Which of 13 crystals of three elements has a minimum direct gap of 1.04 eV, within 0.10 eV? The minimum direct gap is calculated for one candidate at a time with revPBE+D3(BJ) in CP2K. Before these calculations, the structures were relaxed with PBE. The mean atomic mass of each candidate is already known:

```
candidate  structure  mean atomic mass (u)
Mg6ZnO7         R-3m                    23
Ba2PbO4       I4/mmm                    78
LaGaO3          R-3c                    51
AlGaO3           R-3                    29
Si5SnC6         P3m1                    28
Zn3CdO4           Pm                    47
AlGa5N6           Cm                    38
NaHO            Cmcm                    13
Cu2PbO2         C2/c                    73
Mg7ZnO8         P2/m                    23
CaZn3O4           Pm                    38
Ga3InN4           Cm                    48
InAlN2          P3m1                    42
```

Earlier results for crystals of three elements show that those with a higher mean atomic mass mostly have a smaller minimum direct gap, which guides the choice of candidates.

Zn3CdO4 is taken first and gives 0.43 eV.

Too low, so the search turns to a lower mean atomic mass, choosing AlGa5N6 (38 u), which gives 2.11 eV.

From the last two results, a linear estimate gives a mean atomic mass of about 44 u. The closest candidate left is InAlN2 (42 u), which gives 0.98 eV.

It is thus the crystal sought, found after three runs.